### Control of the lattice parameter a of MgSnBi2O6 (Cm) by the pressure

The aim is to find the pressure that brings the lattice parameter a of MgSnBi2O6 (Cm) to 5.9375 Å within 0.0100 Å. We calculate this with PBE in VASP 6.6.1. We compute this quantity only at 0, 2.5, 5 and 7.5 GPa.

We start at 0 GPa and obtain 6.0174 Å.

So far the value is too high. The known trend that pressure usually shortens the lattice parameters points toward 2.5 GPa, and the run there produces 5.9405 Å. This result lies within the tolerance, and the search ends.